Among 8 crystals of space group I4_1/amd that contain nitrogen, one with an elastic constant C13 of 30.13 GPa is wanted. Results within 3.00 GPa count as a match. The elastic constant C13 comes from MACE-MPA-0 calculations in MACE 0.3.16, done for one candidate after another.

For each candidate, the formation energy is already known from earlier work. The table shows these values.

```
candidate  formation energy (eV/atom)
SrLi4N2                       -0.4742
Li4PbN2                       -0.1648
ScNO4                         -1.4445
CaLi4N2                       -0.5319
LaNO4                         -1.5792
YScN2                         -1.7917
Sc2N                          -1.3064
BaLi4N2                       -0.4034
```

We use a trend to guide the search. For crystals of space group I4_1/amd that contain nitrogen, earlier results link a higher formation energy to a lower elastic constant C13 in most cases.

1. The search begins with Sc2N. Its elastic constant C13 is 74.69 GPa.
2. Since the value is too high, the search moves to a higher formation energy. The next candidate is SrLi4N2, with -0.4742 eV/atom. It gives 22.67 GPa.
3. A straight line through the last two results puts the target at a formation energy of about -0.5935 eV/atom. Of the remaining candidates, CaLi4N2 comes nearest, with -0.5319 eV/atom. It gives 30.32 GPa.

This crystal meets the target. No further candidates need to be checked.